The question is which biaxial strain in the (0001) plane brings the strain normal to the plane of VWSe2S2 (P3m1) to -0.41 %, with a tolerance of 0.08 %. It is answered with PBE+D3(BJ) calculations in VASP. Results can be obtained for -2, -1, +1 and +2 %, and for no setting in between or beyond.

The initial run is at +2 %. It gives -0.71 %. The last result is too low. Given that a crystal that is stretched in a plane usually gets thinner across it, the search moves to -1 %. This setting yields 0.40 %. From a straight line through the two latest points, the target lies at about +1.2 %. At +1 %, the nearest setting, the result is -0.36 %. This run is within the tolerance. No further settings are tried.